## Pressure required for a given mean nearest-neighbour distance of Y2GaInO6 (P-6m2)

The target is a mean nearest-neighbour distance of 2.043 Å for Y2GaInO6 (P-6m2), to within 0.001 Å. The setting varied is pressure, and each run uses PBEsol in the unnamed code. Runs exist for 0, 2, 4 and 8 GPa only.

The search begins at 0 GPa, with a result of 2.058 Å. It is known that pressure usually brings the atoms closer together. With the current value too high, the next run uses 4 GPa and yields 2.043 Å. With that, the result lies within the tolerance, and the search stops after two runs.